The task: find one of 13 crystals that contain selenium whose band gap is 3.241 eV, within 0.100 eV. We calculate candidates one by one with GLLB-SC in GPAW. PBE provides the relaxed structures. The calculations here start from them. The mean atomic mass needs no new calculation. The table shows it for each candidate.

<table>
<tr><th>candidate</th><th>structure</th><th>mean atomic mass (u)</th></tr>
<tr><td>BeSe</td><td>zinc blende</td><td>44</td></tr>
<tr><td>Zn2Cd2TeSe3</td><td>Pmm2</td><td>90</td></tr>
<tr><td>CuSbSe2</td><td>Pnma</td><td>86</td></tr>
<tr><td>ZnCd2Se2S</td><td>Cm</td><td>80</td></tr>
<tr><td>Zn3Hg3TeSe3S2</td><td>P31m</td><td>102</td></tr>
<tr><td>MgSnPb4Se6</td><td>P2/m</td><td>120</td></tr>
<tr><td>GaBiSb2Se6</td><td>P1</td><td>100</td></tr>
<tr><td>MgSnPb4Se2S4</td><td>Pm</td><td>105</td></tr>
<tr><td>Zn3Cd2PbSe6</td><td>Cm</td><td>92</td></tr>
<tr><td>CdPbSeS</td><td>P6_3mc</td><td>108</td></tr>
<tr><td>Zn8Te3Se3S2</td><td>Pm</td><td>75</td></tr>
<tr><td>Mg2Hg2TeSe3</td><td>Cm</td><td>102</td></tr>
<tr><td>Zn2SeS</td><td>P-4m2</td><td>60</td></tr>
</table>

The choice follows a trend from earlier results for crystals that contain selenium: a higher mean atomic mass mostly comes with a smaller band gap. The first candidate is Mg2Hg2TeSe3. Its band gap comes out as 1.025 eV. The value falls short. We choose Zn2SeS, whose mean atomic mass of 60 u is lower. The calculation yields 2.629 eV. Fit a straight line to the last two results. The target sits at a mean atomic mass of about 44 u. BeSe, with 44 u, is the best match left and yields 4.282 eV. Compare the remaining candidates with the range from 44 u to 60 u. The results so far and the search rule put the wanted mean atomic mass inside this range. No untried candidate lies inside it. The search therefore ends without a result. Of the crystals computed, Zn2SeS gives the closest value, 2.629 eV.